# A wanted density of states near the Fermi level among crystals of space group P-4m2: search notes

Aim: find which of 12 crystals of space group P-4m2 reaches a density of states near the Fermi level of 0.404 states/eV per atom, give or take 0.020 states/eV per atom. Method SCAN, program VASP, one crystal at a time.

For each candidate the volume per atom is already known from earlier calculations, as follows.

```
candidate      volume per atom (Å³)
InAuSb2                        31.2
BSbN2                          10.4
InAuP2                         22.1
GeSnPb2                        34.9
MoSiC2                         11.7
PbC3                           12.0
VWC2                           12.0
TiWC2                          12.8
Zr2AlSb3                       22.4
Zr2GaSb3                       22.2
Ti2Al2Cu2PdPt                  14.0
WGeC2                          12.8
```

Earlier results for crystals of space group P-4m2 show that those with a larger volume per atom mostly have a lower density of states near the Fermi level. I use this to choose the next candidate.

The first crystal I calculate is Zr2AlSb3, with a density of states near the Fermi level of 0.346 states/eV per atom. That is below the target. I move to a smaller volume per atom and take InAuP2 (22.1 Å³), which gives 0.203 states/eV per atom. For InAuP2 the value went the wrong way despite its volume per atom, so the rule of thumb does not hold every time. The search continues. Since the value is too low, I pick BSbN2, whose volume per atom is smaller at 10.4 Å³. Result: 0.523 states/eV per atom. The linear estimate from the last two results is a volume per atom of roughly 14.8 Å³. The closest remaining candidate is Ti2Al2Cu2PdPt, at 14.0 Å³. Result: 0.414 states/eV per atom. This crystal meets the target of 0.404 states/eV per atom, and the search is over.